Adjusting biaxial strain in the (100) plane to obtain a given maximum zone-centre phonon frequency without LO shift for SnO2 (rutile)

For SnO2 (rutile), we seek the biaxial strain in the (100) plane that brings the maximum zone-centre phonon frequency without LO shift to 864.3 cm⁻¹, allowing a deviation of 1.0 cm⁻¹. The values come from LAMMPS calculations with rigid-ion Morse. Calculations are available at -0.75, 0, +0.75 and +1.5 % and at no other settings.

Starting at +0.75 % gives a value of 850.4 cm⁻¹. The value falls short of the target, but one run alone does not reveal which way the setting should change. A second run at +1.5 % gives 843.5 cm⁻¹. A straight line through the last two runs reaches the target at about -0.76 %. The nearest available setting is -0.75 %, which gives 864.0 cm⁻¹. Here the result agrees with the target of 864.3 cm⁻¹ to within the tolerance, and the search closes after three runs.